In this section I look among 9 crystals that contain tungsten for one whose density is 8.227 g/cm³, to within 0.400 g/cm³. Each candidate was calculated in turn with vdW-DF-cx, using SIESTA.

To guide the search, I use the mean atomic mass, which is known for all candidates and given below.

```json
[
  {"candidate": "ReW3S8", "structure": "P-6m2", "mean atomic mass (u)": 83},
  {"candidate": "NbPtIrW5", "structure": "Pmm2", "mean atomic mass (u)": 175},
  {"candidate": "TaWN", "structure": "P3m1", "mean atomic mass (u)": 126},
  {"candidate": "Li2ZrWO6", "structure": "R3", "mean atomic mass (u)": 38},
  {"candidate": "Zr2W2Se5S3", "structure": "P3m1", "mean atomic mass (u)": 87},
  {"candidate": "ReWS4", "structure": "P-3m1", "mean atomic mass (u)": 83},
  {"candidate": "W4Te3S5", "structure": "P3m1", "mean atomic mass (u)": 107},
  {"candidate": "ZnWO4", "structure": "P2/c", "mean atomic mass (u)": 52},
  {"candidate": "NbWSi4", "structure": "Amm2", "mean atomic mass (u)": 65}
]
```

Earlier results for crystals that contain tungsten show that those with a higher mean atomic mass mostly have a higher density. I use this to guide the choice of the next candidate.

For ZnWO4, the first candidate, I obtain 7.811 g/cm³. Too low. The next choice is therefore NbWSi4, with a higher mean atomic mass of 65 u. Its result is 7.497 g/cm³. The result for NbWSi4 does not follow the rule of thumb and lies further from the target. The mean atomic mass is therefore not the only factor, and I continue. As the value is too low, I went on to ReW3S8, whose mean atomic mass of 83 u is higher. The calculation gives 7.860 g/cm³. The search is over: this is the crystal that meets the target of 8.227 g/cm³.